Aim of this series: the pressure giving NiAu3 (Cu3Au type) a Fermi velocity of 5.034 ×10⁵ m/s within 0.020 ×10⁵ m/s, found from runs with PBEsol in VASP 6.6.1. We could run the calculations at 0, 2, 4, 6 and 8 GPa, and at no other settings.

Started at 0 GPa. Result: 4.968 ×10⁵ m/s. The result of the first run, made at an end of the range of settings, was too low. That left only the settings on one side. 4 GPa was tried next and gave 5.203 ×10⁵ m/s. From a straight line through the last two points, the target lay at about 1.1 GPa. At 2 GPa, the nearest available setting, the result was 5.088 ×10⁵ m/s. No setting met the target of 5.034 ×10⁵ m/s. The neighbouring settings 0 GPa and 2 GPa bracketed it, but neither result was within the tolerance. The closest was 2 GPa, with 5.088 ×10⁵ m/s. A straight line between the two results reached the target at about 1.1 GPa.